## Lattice parameter c of LuScSi2O7 (C2) and the pressure required for a given value

The task is to find the pressure at which LuScSi2O7 (C2) has a lattice parameter c of 4.660 Å, to within 0.004 Å. The answer is sought through SevenNet-0+D3(BJ) calculations in SevenNet. The available runs are limited to the settings 0, 2, 4 and 8 GPa.

Starting at 0 GPa, one obtains 4.701 Å.
It is known that pressure usually shortens the lattice parameters. With the current value too high, the appropriate next setting is therefore 2 GPa, giving 4.678 Å.
The straight line through the two most recent results meets the target at about 3.6 GPa. The nearest possible setting is 4 GPa, and it gives 4.658 Å.
The result meets the target within the tolerance, and the search stops here, after three runs.